We're looking among 14 crystals that contain silver for one with a mean nearest-neighbour distance of 2.28 Å, to within 0.03 Å. We work through them one by one, using WC in SIESTA 5.4.2. Here's the mean atomic mass of each candidate, which we already know:

| candidate | mean atomic mass (u) |
|---|---|
| NiCu2Ag (P4/mmm) | 73 |
| Al2AgAsSe2 (I-4m2) | 66 |
| Ga2AgAsSeS (C222_1) | 72 |
| InTlAg2S4 (I-4) | 83 |
| In3Cu2Ag5 (Pm) | 101 |
| YAgO2 (P-6m2) | 57 |
| AgAu (R-3m) | 152 |
| AgAu3 (I4/mmm) | 175 |
| AlAg (P4/mmm) | 67 |
| Ag2CO3 (P2_1/m) | 46 |
| Ca3Ag3SbAsP (P-6) | 75 |
| Ag5Cl4F (I4/mmm) | 70 |
| In2AgAsSe2 (I-4m2) | 95 |
| ScAgO3 (cubic perovskite) | 40 |

Looking at earlier results for crystals that contain silver, we see that a higher mean atomic mass usually comes with a larger mean nearest-neighbour distance. That tells us where to look.

Our first calculation is for In2AgAsSe2, and it gives 2.63 Å. The value being too high, the search turns to YAgO2, which has a lower mean atomic mass (57 u). Its calculated value is 2.29 Å. This one meets the target of 2.28 Å within the tolerance, which makes it the crystal we were after.